Calculations with PBEsol in VASP are used to find at which share of Sc replaced by Al the mean nearest-neighbour distance of Sc3InO6 (R3) comes to 1.901 Å, within 0.008 Å. Runs could be performed at 0, 33.3, 66.7 and 100 % and at no other settings.

A first calculation at 66.7 % gives 1.925 Å. The value exceeds the target, and with only one run the direction is unknown. A second run at 0 % gives 2.067 Å. Going the other way to 100 % gives 1.898 Å, since the last step led away from the target. Since this is within the tolerance of the target value, the search was complete after three runs. Between the runs, interpolation gives about 96.3 % as the point where 1.901 Å is reached exactly.